This section searches for the biaxial strain in the (001) plane at which NiSi2 (fluorite) has a mean nearest-neighbour distance of 2.316 Å, within 0.001 Å. The runs use LDA in SIESTA 5.4.2. The data set covers -1.2, 0, +1.2 and +2.4 % and no intermediate settings.

The first run, at 0 %, gives 2.321 Å.

The value so far is too high. Since stretching a crystal usually moves its atoms apart, the next run uses -1.2 %, which gives 2.316 Å.

This is within the tolerance, so the search ends here.